Which of 8 crystals that contain tin has a maximum zone-centre phonon frequency without LO shift of 829.2 cm⁻¹, within 20.0 cm⁻¹? The maximum zone-centre phonon frequency without LO shift is calculated with PET-OMAD-S in UPET 0.3.1 for one candidate at a time. Each candidate's mean atomic mass is known beforehand and appears in the table below.

| candidate | structure | mean atomic mass (u) |
|---|---|---|
| HgSnSe2 | P4/mmm | 119.31 |
| Si3Ge3Sn2 | Pm | 67.45 |
| Li2MoSnO6 | R3 | 32.45 |
| SnSiO4 | Cmmm | 35.13 |
| MgHgSnSe2S2 | C2 | 80.81 |
| CdCu2SnSe4 | I-42m | 84.26 |
| V2Sn | I4/mmm | 73.53 |
| Ge2SnPb2 | R3m | 135.67 |

Among crystals that contain tin, a higher mean atomic mass has mostly gone with a lower maximum zone-centre phonon frequency without LO shift in earlier results, and this guides the search. The search starts with Si3Ge3Sn2, which gives 416.0 cm⁻¹. Next, because the value is too low, comes Li2MoSnO6, whose mean atomic mass of 32.45 u is lower. Its result is 822.6 cm⁻¹. The crystal thus meets the target within the tolerance, and the search ended.